**Finding a crystal with a set transverse speed of sound among crystals that contain phosphorus**

Out of 9 crystals that contain phosphorus, we want the one with a transverse speed of sound of 3.59 km/s within 0.05 km/s. The transverse speed of sound comes from PBEsol calculations in the unnamed plane-wave code, done candidate by candidate.

The table below lists the mean atomic mass of each candidate, which is already known.

| candidate | structure | mean atomic mass (u) |
|---|---|---|
| AlGaPN | P3m1 | 35.4 |
| GaInAsP | Pmm2 | 72.6 |
| Ga6Sb3AsP2 | Pmm2 | 76.7 |
| Al2Ga4AsP5 | Pmm2 | 46.9 |
| TaNbP2 | Pmma | 84.0 |
| Ga5BP6 | Cm | 45.4 |
| Cs4CdAsP | R3m | 107.1 |
| GaIn3As2P2 | P-4m2 | 78.2 |
| Al3P2N | Cmc2_1 | 26.2 |

To pick candidates we lean on earlier results for crystals that contain phosphorus: those with a higher mean atomic mass mostly have a lower transverse speed of sound.

1. First up is GaIn3As2P2, with a result of 2.50 km/s.
2. To bring the value up we choose a lower mean atomic mass: Al2Ga4AsP5 has 46.9 u and gives 3.60 km/s.

That meets the target of 3.59 km/s within the tolerance, and the search stops here.